GaIn3P4 (Cm): matching a target ionisation energy by varying the thickness of a film with (010) faces

The question was at which thickness of a film with (010) faces the ionisation energy of GaIn3P4 (Cm) reached 5.379 eV, within 0.010 eV. We answered it with PBEsol calculations in GPAW. The crystal structures had been relaxed with r2SCAN before these calculations. We could run the calculations at 4.1, 6.1, 8.1 and 10.2 Å and at no other settings.

At 4.1 Å, the first run gave 5.544 eV. The first run sat at the edge of the available settings, and its value came out too high. That left one side to search. 6.1 Å came next and gave 5.509 eV.

The last step went the right way but not far enough. The next run was at 8.1 Å. It gave 5.373 eV. The result was close enough to the target of 5.379 eV. The search ended after three runs.